The task is to find, among 13 crystals that contain zirconium, a crystal with a formation energy of -0.875 eV/atom, within 0.100 eV/atom. The formation energy is computed for one candidate after another, using LDA in VASP 6.6.1.

For each candidate, the volume per atom is known from earlier work. We list them here.

<table>
<tr><th>candidate</th><th>volume per atom (Å³)</th></tr>
<tr><td>KLaZr2O6 (Pmm2)</td><td>13.71</td></tr>
<tr><td>ZrCrN2 (R-3m)</td><td>9.82</td></tr>
<tr><td>ZrHfO4 (R-3m)</td><td>10.47</td></tr>
<tr><td>ZrNb3O8 (Cmmm)</td><td>11.74</td></tr>
<tr><td>ZrAs2 (Pnma)</td><td>18.34</td></tr>
<tr><td>ZrHfGe2O8 (I-4m2)</td><td>11.38</td></tr>
<tr><td>ZrHfTa2Si4 (Pmm2)</td><td>16.33</td></tr>
<tr><td>PbZrO3 (cubic perovskite)</td><td>13.93</td></tr>
<tr><td>Zr3Au (Pm-3n)</td><td>19.78</td></tr>
<tr><td>ZrPtGe (half-Heusler)</td><td>18.93</td></tr>
<tr><td>Zr2Ni2SiGe (Pmn2_1)</td><td>14.61</td></tr>
<tr><td>ZrTiCd2S2O4 (I4mm)</td><td>15.44</td></tr>
<tr><td>ZrTaSi4 (F222)</td><td>14.99</td></tr>
</table>

We can use a trend found in earlier results for crystals that contain zirconium. In these crystals, the formation energy is mostly higher where the volume per atom is larger. That guides our choice.

The first candidate is Zr3Au. Its formation energy comes out as -0.418 eV/atom.

That value is too high. A smaller volume per atom should help, so we try ZrAs2 (18.34 Å³). The result is -0.943 eV/atom.

The result agrees with the target -0.875 eV/atom within the tolerance. The search ends with this crystal after two runs.